# Identifying a crystal with a given ionisation energy among sheets that contain titanium

The task is to find, among 10 sheets that contain titanium, a crystal whose ionisation energy is 6.697 eV, within 0.040 eV. Each candidate is calculated in turn with rev-vdW-DF2 as implemented in VASP 6.6.1. Earlier calculations provide the mean nearest-neighbour distance for every candidate. These values are collected below.

| candidate | form | mean nearest-neighbour distance (Å) |
|---|---|---|
| Hf2TiSe6 | single layer | 2.613 |
| Hf4TiSnS12 | single layer | 2.509 |
| Zr2HfTiSe8 | single layer | 2.633 |
| TiS2 | 2 layers | 2.440 |
| Hf2TiS6 | single layer | 2.479 |
| ZrTi2Sn2Se10 | 2 layers | 2.620 |
| TiMnI6 | 2 layers | 2.766 |
| TiTe2 | single layer | 2.793 |
| TiGeO3 | single layer | 1.928 |
| ZrHf2TiSe8 | 2 layers | 2.612 |

For sheets that contain titanium, earlier results indicate that the ionisation energy is mostly lower when the mean nearest-neighbour distance is larger. The search makes use of this.

We start with Hf2TiS6, which gives 6.314 eV. The value falls short of the target, so we turn to a smaller mean nearest-neighbour distance and calculate TiS2 (2.440 Å), which yields 6.677 eV. This crystal matches the target of 6.697 eV within the tolerance and is the one that was looked for.